**Setting the density of ZrHfO4 (P-4m2) by varying the biaxial strain in the (001) plane**

The aim is a density of 8.65 g/cm³ for ZrHfO4 (P-4m2), within 0.02 g/cm³. The biaxial strain in the (001) plane required is searched for with PBEsol in VASP. Calculations are available for -1.6, -0.8, 0, +0.8 and +1.6 % only.

The first calculation, at +0.8 %, results in 8.33 g/cm³.
It is known that stretching a crystal usually lowers its density. As the current value is too low, -0.8 % is run next and gives 8.55 g/cm³.
The target is estimated at about -1.53 % by a straight line through the last two points. A run at -1.6 %, the nearest available setting, gives 8.65 g/cm³.
With this, the tolerance is satisfied. In total, three runs were made.

All runs described above are listed below in the order in which they were made.

```
strain (%)  density (g/cm³)
0.8                    8.33
-0.8                   8.55
-1.6                   8.65
```